Target: a volume per atom of 15.23 Å³ for Si2GeC (P-4m2), within 0.01 Å³. To get there, the strain along [110] under uniaxial stress is changed and each run is calculated in CP2K 2026.2 with PBE. We can set up runs at -1.6, -0.8, 0, +0.8 and +1.6 % and at no other setting.

Beginning with 0 %, the value comes out at 15.34 Å³.

Stretching a crystal usually gives it more volume. With the value too high, that points to −1.6 % as the next setting. Result: 15.23 Å³. This meets the target of 15.23 Å³. Search ends.